Which of the crystals that contain silicon has the wanted Debye temperature

Here the question is which of 9 crystals that contain silicon gives a Debye temperature of 355 K. A deviation of 10 K is allowed. The Debye temperature is calculated candidate by candidate, using PET-MAD-S 1.6 in UPET 0.3.1.

For each candidate, the mean nearest-neighbour distance has already been calculated. The values are collected below.

| candidate | mean nearest-neighbour distance (Å) |
|---|---|
| Ti2SiC (R-3m) | 2.263 |
| Si9Ge5 (R3m) | 2.377 |
| Ti8Si7Ge (Fmmm) | 2.606 |
| SiGe (Cm) | 2.383 |
| Ba3SrSi4N8 (Cm) | 1.983 |
| Si3Ge3N8 (R-3m) | 1.831 |
| ZrHf3Si2N2 (Pm) | 2.351 |
| BaAlSi (P-6m2) | 2.852 |
| Nb4Si2CN (P-3m1) | 2.319 |

Earlier results cover crystals that contain silicon. In them, the Debye temperature is mostly lower where the mean nearest-neighbour distance is larger. This helps decide which candidate to try.

The first calculation is for Nb4Si2CN. It gives a Debye temperature of 544 K.

That is too high. So the next crystal should have a larger mean nearest-neighbour distance. The choice is Ti8Si7Ge, with a mean nearest-neighbour distance of 2.606 Å. It gives 454 K.

This lies above the target. A larger mean nearest-neighbour distance should help. BaAlSi is taken next, with a mean nearest-neighbour distance of 2.852 Å. The result is 354 K.

This crystal meets the target of 355 K. The search is complete.